Task: find which of 12 crystals of space group Pmm2 has a mean nearest-neighbour distance of 2.3623 Å, within 0.0200 Å. The mean nearest-neighbour distance is calculated for one candidate at a time with PBEsol in GPAW.

The table below gives the mean atomic mass of every candidate, known in advance.

```
candidate      mean atomic mass (u)
Mn2FeCu4Pt                     76.9
CaGeCS                         39.2
SrCaTi2O6                      31.9
ZrHf2GeO8                      54.1
GaCu6Ge                        65.5
AlGaIn2Bi2As2                 111.8
Cd2Sn2TeSe2S                   97.5
GaInTe2H2                      73.6
TaVSiGe                        83.2
Al4Sb2AsP                      57.2
Al8SbAs7                       53.9
AlGaIn2Sb2As2                  90.0
```

Earlier results for crystals of space group Pmm2 show that those with a higher mean atomic mass mostly have a larger mean nearest-neighbour distance. This guides the choice of candidates.

Starting with GaInTe2H2, the calculated mean nearest-neighbour distance is 2.2677 Å. The value falls short of the target. Next is TaVSiGe, which has a higher mean atomic mass (83.2 u). Result: 2.5682 Å. Linear estimate from the last two points: mean atomic mass about 76.6 u. The closest remaining candidate is Mn2FeCu4Pt, at 76.9 u, which yields 2.5646 Å. Search stopped. Judging by the results and the rule that guided the search, the mean atomic mass of the wanted crystal should lie between 73.6 u and 76.9 u. None of the candidates left untried has a mean atomic mass in that range. The closest result came from GaInTe2H2, at 2.2677 Å. In total, three runs were made.